This section records a search for the number of layers at which the ionisation energy of BN (Fmm2) equals 5.973 eV to within 0.005 eV. All runs used rev-vdW-DF2 in VASP. I can only run the calculation at the following settings: 1, 2, 3 and 4 layers.

My first run was at 2 layers, and the result is 5.916 eV.

This is below the target. To learn which way to go, I made a second run at 4 layers and obtained 5.864 eV.

The last step went the wrong way, so I ran 1 layer, on the other side. It gives 5.973 eV.

I accepted this value, since it lies within the tolerance, and made no further runs.